For Cd2SeS (P3m1), we search for the biaxial strain in the (0001) plane that gives a volume per atom of 26.021 Å³, with a tolerance of 0.040 Å³. The calculations use Stillinger-Weber in LAMMPS 22 Jul 2025. The available settings are -1, -0.5, 0, +0.5 and +1 %. Nothing in between can be computed.

The first run, at 0 %, gives 26.230 Å³. The result so far is too high. Since stretching a crystal usually gives it more volume, the next run uses -1 %, which gives 25.846 Å³. A straight line through the last two runs reaches the target at about -0.54 %. The nearest setting available is -0.5 %, which gives 26.039 Å³. That is close enough to 26.021 Å³, and the search ends after three runs.